The work function was to come to 3.62 eV, within 0.04 eV, for one of 9 films that contain arsenic. The candidates were calculated singly with PBE in VASP 6.6.1. Each candidate's mean nearest-neighbour distance, known from previous calculations, is shown in the table below.

```
candidate	crystal structure	film	mean nearest-neighbour distance (Å)
Nb2AsP(010)	Cm	5.1 Å	2.49
RuOsAs4(110)	P2/m	8.0 Å	2.41
NiAsSe(001)	P2_13	11.8 Å	2.39
SrPtAs(11-20)	P6_3/mmc	8.6 Å	2.67
Ni2Sb3As(100)	–	10 Å, As at the surface	2.43
GaAuAsP(11-20)	R3m	3.9 Å	2.35
BaNi2As2(001)	C2/m	11.9 Å	2.52
Ta5Si2As3(100)	–	9 Å, Si at the surface	2.57
BaCo2As2(101)	I4/mmm	11.4 Å	2.48
```

The candidates were ordered using earlier results for films that contain arsenic: in those, a larger mean nearest-neighbour distance mostly meant a smaller work function.

1. For BaCo2As2(101), the first candidate, the work function came out as 3.96 eV.
2. Being too high, the result pointed to a larger mean nearest-neighbour distance. Ta5Si2As3(100) (2.57 Å) was calculated next and gave 4.62 eV.
3. With Ta5Si2As3(100), the result moved away from the target despite its mean nearest-neighbour distance. The rule of thumb did not hold here, and the search went on. Being too high, the result pointed to a larger mean nearest-neighbour distance. SrPtAs(11-20) (2.67 Å) was calculated next and gave 3.64 eV.

This was the crystal that was sought, and the search stopped after three runs.